The pressure is sought at which the volume per atom of LiMg (CsCl type) reaches 18.663 Å³, within 0.200 Å³. This is answered by calculations with PBE in SIESTA. Available settings: 0, 1.5, 3 and 6 GPa. No other settings can be run.

A first run at 1.5 GPa gives 19.127 Å³.
The present value is too high. The side to search is set by a known relation: pressure lowers the volume per atom. Accordingly 3 GPa is used. It yields 18.365 Å³.
The target of 18.663 Å³ is bracketed by 1.5 GPa and 3 GPa. These settings are neighbours, so nothing lies between them. Neither result is within the tolerance. 3 GPa gives the closest value, 18.365 Å³. The estimate from a straight line between the two is about 2.4 GPa.